### Screening of films with (010) faces that contain arsenic for a given surface energy

From a set of 10 films with (010) faces that contain arsenic, a crystal with a surface energy of 0.301 J/m², within 0.020 J/m², is to be found. For this, r2SCAN calculations in VASP 6.6.1 are carried out on one candidate after another. Values of the mean nearest-neighbour distance from earlier calculations are available for all candidates and are collected below.

| candidate | crystal structure | film | mean nearest-neighbour distance (Å) |
|---|---|---|---|
| Al4AsP3(010) | Cm | 9.8 Å | 2.35 |
| AlGa3As3P(010) | Cm | 6.0 Å | 2.39 |
| AlIn2Sb2As(010) | Imm2 | 6.6 Å | 2.67 |
| AlGaInAs3(010) | Imm2 | 8.2 Å | 2.47 |
| Al2BAs3(010) | Imm2 | 5.7 Å | 2.25 |
| GaIn2Sb2As(010) | Imm2 | 11.4 Å | 2.78 |
| Al3As2P(010) | Imm2 | 17.9 Å | 2.39 |
| Al5SbAs2P2(010) | Imm2 | 4.0 Å | 2.36 |
| Al3GaIn2As3P3(010) | Cm | 6.1 Å | 2.39 |
| Al4SbAs3(010) | Cm | 4.1 Å | 2.42 |

Among films with (010) faces that contain arsenic, earlier results indicate that a larger mean nearest-neighbour distance mostly goes with a lower surface energy. The search uses this as a guide.

For Al5SbAs2P2(010), the first candidate, the result is 0.678 J/m². Because the result lies above the target, the choice falls on a crystal with a larger mean nearest-neighbour distance, namely AlIn2Sb2As(010) (2.67 Å). The calculated value is 0.539 J/m². Since the value exceeds the target, the next candidate should have a larger mean nearest-neighbour distance. The calculation for GaIn2Sb2As(010), whose mean nearest-neighbour distance is 2.78 Å, gives 0.291 J/m². This lies within the tolerance, and the crystal is accordingly the one being looked for.